**Which biaxial strain in the (010) plane gives CuAsS (Pnma) the right volume per atom**

We want to find the biaxial strain in the (010) plane at which CuAsS (Pnma) has a volume per atom of 18.697 Å³, give or take 0.020 Å³. To get there, we run PET-OMAD-S in UPET. Keep in mind that the choices are -1, -0.5, 0, +0.5 and +1 %. We can't do a run at any other setting.

Starting at 0 %, we get 18.914 Å³. The value so far is too high, and we know that stretching a crystal usually gives it more volume. That points us to -1 %, which gives 18.701 Å³. This is close enough to 18.697 Å³, within the tolerance, so the search is done after two runs.